Sought is the pressure at which ZnSnO2 (Pm) has a density of 6.377 g/cm³, within 0.030 g/cm³. Calculations with PBE+D3(BJ) in VASP are used. Results can be obtained at 0, 2, 4 and 6 GPa and at no intermediate or additional settings.

The calculation at 0 GPa yields 5.971 g/cm³. It is known that pressure raises the density. With the current value too low, 2 GPa was therefore chosen next, and 6.199 g/cm³ was obtained. From a straight line through the last two results, the target is expected at about 3.6 GPa. The run at 4 GPa, the nearest possible, gives 6.385 g/cm³. This result lies within the tolerance of the target value, so no further runs were made.

Listed below are all of the runs mentioned, in the order in which they were performed.

| pressure (GPa) | density (g/cm³) |
|---|---|
| 0 | 5.971 |
| 2 | 6.199 |
| 4 | 6.385 |